Finding the right substitution energy among tin-doped crystals

Among 14 tin-doped crystals, one was sought with a substitution energy of 1.2 eV, within 0.2 eV. The PBEsol calculations, run in the unnamed plane-wave code, took one candidate at a time. The table below shows the distance to the site's neighbours for every candidate, taken from earlier calculations.

| candidate | crystal structure | defect | mean distance to neighbours (Å) |
|---|---|---|---|
| Ca3Ga8 | Immm | Sn-doped, cell of 33 atoms | 2.594 |
| Al3In | I4/mmm | Sn-doped, cell of 32 atoms | 3.072 |
| Hf3Ti3C2N4 | Cm | Sn-doped, cell of 36 atoms | 2.223 |
| AlP | NiAs type | Sn-doped, cell of 72 atoms | 2.628 |
| TiFe4Si3 | P4/mmm | Sn-doped, cell of 32 atoms | 2.468 |
| ZrAl2Ga | I4/mmm | Sn-doped, cell of 36 atoms | 2.963 |
| Cu3BiSe4 | I-42m | Sn-doped, cell of 32 atoms | 2.603 |
| Ti8Si7Ge | C2/m | Sn-doped, cell of 32 atoms | 2.845 |
| ZrHf2Ti2N5 | C2/m | Sn-doped, cell of 30 atoms | 2.220 |
| CdGeAs2 | I-42d | Sn-doped, cell of 32 atoms | 2.603 |
| AlAsN2O | Cc | Sn-doped, cell of 30 atoms | 2.117 |
| GaInAs2 | R3m | Sn-doped, cell of 28 atoms | 2.685 |
| TiNiSi | Pnma | Sn-doped, cell of 24 atoms | 2.603 |
| SiO2 | P1 | Sn-doped, cell of 48 atoms | 1.927 |

This rule held for tin-doped crystals in earlier results: those with a larger distance to the site's neighbours mostly had a lower substitution energy. It shaped the order of the search.

The search began with Sn-doped TiFe4Si3, which gave 2.9 eV. With the result too high, the next pick was Sn-doped GaInAs2, whose distance to the site's neighbours was larger at 2.685 Å. It gave 0.9 eV. According to a linear estimate, the target corresponded to a distance to the site's neighbours of about 2.652 Å. The best match left was Sn-doped AlP, at 2.628 Å, giving 1.3 eV. This crystal met the target, and the search ended there.